Task: find which of 12 crystals that contain hafnium has a mean nearest-neighbour distance of 2.05 Å, within 0.03 Å. Mean nearest-neighbour distance is calculated one candidate at a time with r2SCAN in VASP 6.6.1.

Candidates and their mean atomic mass, known beforehand:

```json
[
  {"candidate": "ZrHf2Ti2N5", "structure": "R3m", "mean atomic mass (u)": 61.4},
  {"candidate": "HfTiMo2Si8", "structure": "P2", "mean atomic mass (u)": 53.6},
  {"candidate": "HfTaW2N4", "structure": "Pmm2", "mean atomic mass (u)": 97.9},
  {"candidate": "Hf2TiNbN4", "structure": "Cmmm", "mean atomic mass (u)": 69.2},
  {"candidate": "ZrHfSnS6", "structure": "P3m1", "mean atomic mass (u)": 64.5},
  {"candidate": "Hf2Pd", "structure": "antifluorite", "mean atomic mass (u)": 154.5},
  {"candidate": "HfSn3O8", "structure": "P2", "mean atomic mass (u)": 55.2},
  {"candidate": "Hf4SiGeSn2O16", "structure": "P-4m2", "mean atomic mass (u)": 54.5},
  {"candidate": "HfTiWSi6", "structure": "P2", "mean atomic mass (u)": 64.3},
  {"candidate": "HfTaIr6", "structure": "Fm-3m", "mean atomic mass (u)": 189.1},
  {"candidate": "Hf2SeN2", "structure": "Immm", "mean atomic mass (u)": 92.8},
  {"candidate": "HfTiV2Mo8", "structure": "Pmm2", "mean atomic mass (u)": 91.3}
]
```

For crystals that contain hafnium, earlier results link a higher mean atomic mass to a larger mean nearest-neighbour distance in most cases. This trend guides which candidate comes next.

1. Hf4SiGeSn2O16 is calculated first and gives 1.86 Å.
2. Hf2TiNbN4 follows, chosen for its higher mean atomic mass of 69.2 u. Result: 2.19 Å.
3. A straight line through the last two results puts the target at a mean atomic mass of about 63.0 u. Closest among those left is HfTiWSi6 (64.3 u), which gives 2.55 Å.
4. For HfTiWSi6, the result departs from the target despite its mean atomic mass. The search goes on. To bring the value down, HfSn3O8 (mean atomic mass 55.2 u, so lower) is tried: 2.03 Å.

This is close enough to 2.05 Å. The crystal sought has been found after four runs.